The question is at which pressure the maximum atomic spin moment of ReWSe4 (P-6m2) reaches 0.655 μB, within 0.010 μB. Calculations with r2SCAN+rVV10 in VASP 6.6.1 answer it. Relaxation of the structures was done separately, with PBE+D3(BJ). The permitted settings are 0, 1, 2 and 3 GPa. Runs at other settings are not possible.

Run one is at 0 GPa. It gives 0.884 μB. The first setting tried was the outermost one available. The value it produced was too high. Only one direction is left open. The next run uses 2 GPa and returns 0.720 μB. A straight line through the last two runs reaches the target at about 2.8 GPa. The nearest available setting is 3 GPa. It gives 0.650 μB. The result matches the target of 0.655 μB within the tolerance. The search stops after three runs.